Finding the shear strain between [001] and [010] that gives YScIn2N4 (Cm) the wanted minimum direct gap

For YScIn2N4 (Cm), we search for the shear strain between [001] and [010] that gives a minimum direct gap of 2.26 eV, within 0.01 eV. Each run uses GLLB-SC in GPAW 26.7.0. We take the structures from an earlier relaxation with r2SCAN. The workflow accepts only 0, +1.5, +3 and +4.5 % as settings, so the answer has to come from this list.

Starting at 0 %, we obtain 2.37 eV. Our first run sits at an extreme setting, and its value comes out too high. Only settings on one side remain, so we try +3 % next, which gives 2.31 eV. From the last two runs, a linear estimate gives about +5.5 %. The nearest setting we can use is +4.5 %, and it gives 2.26 eV. With this result inside the tolerance, the search is complete.